The following runs, performed with PW91 in VASP 6.6.1, seek the share of Ga replaced by Al that brings the lattice parameter a of Ga3InO6 (R3) to 5.065 Å, with a tolerance of 0.010 Å. Calculations are available only at the following settings: 0, 33.3, 66.7 and 100 %.

The first run, at 0 %, gives 5.193 Å. At the extreme setting used first, the value was too high. This leaves only the settings on one side to be tried. The run at 33.3 % gives 5.119 Å. A straight line through the last two runs reaches the target at about 58 %. The nearest available setting is 66.7 %, which gives 5.066 Å. This lies within the tolerance around the target of 5.065 Å, and the search ends after three runs.